Question: at which biaxial strain in the (0001) plane does the minimum direct gap of AlGa4As4P (R3m) reach 0.517 eV, within 0.030 eV? The answer is obtained from optB88-vdW calculations in SIESTA 5.4.2. Lattice parameters and atomic positions come from an earlier relaxation with PBEsol. Calculations are available only at -2, -1, 0, +1 and +2 %.

The first run, at 0 %, gives 0.871 eV. Too high, and with a single point the direction is undetermined. A second run at +2 % yields 0.507 eV. This is within the tolerance of the target, and the search ends.